Screening crystals of space group P3m1 for a target mean nearest-neighbour distance

The search covers 12 crystals of space group P3m1. Sought: a mean nearest-neighbour distance of 1.810 Å within 0.030 Å, calculated with LDA in SIESTA, one candidate per run. Listed below, the mean atomic mass of every candidate, known beforehand.

| candidate | mean atomic mass (u) |
|---|---|
| Zr3Ge2Sn3C4 | 68.6 |
| SiGe2C3 | 34.9 |
| MgZnSbI | 84.6 |
| TiSnTe4 | 112.8 |
| B3As2N | 32.7 |
| Si3Ge2Sn3C4 | 52.8 |
| Hg6SeS5 | 120.2 |
| MgZnHgS3 | 64.4 |
| ZrTaTeS3 | 82.7 |
| Zn3Hg3Te5Se | 126.2 |
| Re2Mo2Se7S | 95.8 |
| GaInN2 | 53.1 |

For crystals of space group P3m1, mean atomic mass and mean nearest-neighbour distance have mostly risen together in earlier results: a higher mean atomic mass, a larger mean nearest-neighbour distance. Candidates are picked accordingly.

1. For MgZnHgS3, calculated first, the result is 2.395 Å.
2. The result is too high. The next candidate is B3As2N, with a lower mean atomic mass of 32.7 u. It gives 1.819 Å.

This crystal is the one sought. Search complete.